Tuning the electron affinity of Si (diamond) by thickness of a hydrogen-capped film with (001) faces

The question is: what thickness of a hydrogen-capped film with (001) faces brings the electron affinity of Si (diamond) to 3.631 eV, to within 0.020 eV? The calculations use HSE06@PBE in GPAW 26.7.0. The structures used here are not relaxed with the same method. They were relaxed earlier with PBE. Runs can be done at 4.1, 9.6, 15 and 20.5 Å, and at no other setting.

Starting at 4.1 Å, the calculation gives 3.080 eV. The result of the first run, made at the edge of the range of settings, was below the target. This leaves settings on one side only. Of these, 9.6 Å is run next, with the result 3.498 eV. That was a step in the right direction, though not far enough. At 15 Å, further on, the result is 3.630 eV. No further runs are needed, because this value is within the tolerance. In total, the search took three runs.

The following table summarizes every run above, listed in the sequence in which it was done.

\begin{tabular}{lr}
\hline
thickness (Å) & electron affinity (eV) \\
\hline
4.1 & 3.080 \\
9.6 & 3.498 \\
15 & 3.630 \\
\hline
\end{tabular}